# Screening of crystals that contain indium for a set minimum direct gap

Among 14 crystals that contain indium, a crystal with a minimum direct gap of 0.65 eV, within 0.10 eV, is sought. Each minimum direct gap comes from an r2SCANh calculation in the unnamed code, done one candidate after another. The crystal structures had been relaxed with PBE before these calculations.

For every candidate, the mean atomic mass is known in advance:

<table>
<tr><th>candidate</th><th>structure</th><th>mean atomic mass (u)</th></tr>
<tr><td>AlInCu2S4</td><td>P-3m1</td><td>50</td></tr>
<tr><td>AlIn3Sb2P2</td><td>Amm2</td><td>85</td></tr>
<tr><td>AlGaIn2O6</td><td>R3</td><td>42</td></tr>
<tr><td>YGaIn2O6</td><td>R3</td><td>48</td></tr>
<tr><td>GaInAs2</td><td>P-4m2</td><td>84</td></tr>
<tr><td>AlInCu2Se4</td><td>P-3m1</td><td>73</td></tr>
<tr><td>GaInCu2O4</td><td>P-3m1</td><td>47</td></tr>
<tr><td>LuGaIn2O6</td><td>R3</td><td>57</td></tr>
<tr><td>AlInCu2O4</td><td>P-3m1</td><td>42</td></tr>
<tr><td>ScGaIn2O6</td><td>R3</td><td>44</td></tr>
<tr><td>ScInN2</td><td>R-3m</td><td>47</td></tr>
<tr><td>ScInCu2O4</td><td>P-3m1</td><td>44</td></tr>
<tr><td>GaIn2BiO6</td><td>R3</td><td>60</td></tr>
<tr><td>GaInAs2</td><td>R3m</td><td>84</td></tr>
</table>

The choice is guided by earlier results for crystals that contain indium: those with a higher mean atomic mass mostly have a smaller minimum direct gap.

GaIn2BiO6 is the first candidate. Its minimum direct gap is 3.46 eV. Since the result is too high, AlIn3Sb2P2 is chosen for its higher mean atomic mass (85 u). It gives 0.67 eV. That value lies within the tolerance, and the search among crystals ends here after two runs.